A target formation energy among crystals of space group R-3m

Our search covers 11 crystals of space group R-3m. The target is a formation energy of -1.51 eV/atom with a tolerance of 0.10 eV/atom. Each step is one calculation with PBEsol in VASP.

We start from what is known. The following table lists the mean atomic mass of each candidate.

\begin{tabular}{lr}
\hline
candidate & mean atomic mass (u) \\
\hline
CoNiCu2 & 61 \\
Ge5Te3Se2 & 90 \\
LaYCF & 65 \\
InAuO2 & 86 \\
Li3Fe3PtO8 & 34 \\
Mg2AlGa3O8 & 29 \\
NbInS4 & 56 \\
MnCoPt6 & 161 \\
K2Na3F5 & 24 \\
Bi2P2Te3 & 123 \\
CoCuO2 & 39 \\
\hline
\end{tabular}

Among crystals of space group R-3m, a higher mean atomic mass has mostly gone with a higher formation energy in earlier results. This helps us decide which candidate to try. Our first calculation is for InAuO2. The formation energy is -1.04 eV/atom. That is too high, so next we pick a crystal with a lower mean atomic mass: LaYCF, at 65 u. It gives -1.56 eV/atom. That value is near enough to the target, and we stop here with this crystal.